The question here is simple: which pressure gives Ga3Sb2As3N4 (P3m1) a lattice parameter a of 3.186 Å, to within 0.002 Å? We answer it step by step with rVV10 calculations in the unnamed code. You cannot pick any setting you like, though. A run can be carried out at 0, 1, 2 and 3 GPa only.

Our first calculation is at 0 GPa. The result is 3.215 Å. So far the value is too high. Since pressure usually shortens the lattice parameters, the next setting to try is 1 GPa, which gives 3.205 Å. A straight line through the last two runs reaches the target at about 2.9 GPa. The nearest setting available is 3 GPa, which gives 3.183 Å. The results at 1 GPa and 3 GPa lie on either side of the target, so we choose 2 GPa, between them, and get 3.192 Å. Between the neighbouring settings 2 GPa and 3 GPa, the result passes the target of 3.186 Å, yet neither lands within the tolerance. The search therefore ends without a match. The nearest result is 3.183 Å, for 3 GPa, and interpolating in a straight line puts the target at about 2.7 GPa.